Calculations with r2SCAN in VASP are used to find the biaxial strain in the (001) plane at which the volume per atom of TaVO5 (Pnma) equals 16.03 Å³ within 0.03 Å³. Runs are restricted to -3.6, -2.4, -1.2 and 0 %, and the search is confined to these settings.

First, 0 %: the run gives 16.53 Å³.
It is known that stretching a crystal usually gives it more volume. Because the current value is too high, the next run used -2.4 % and obtained 16.19 Å³.
Drawing a straight line through the last two results puts the target near -3.5 %. The run at -3.6 %, the nearest setting, gives 16.01 Å³.
Since the result is within the tolerance, the search ends.

All runs are collected in the following table in the order they were carried out.

```
strain (%)  volume per atom (Å³)
0                          16.53
-2.4                       16.19
-3.6                       16.01
```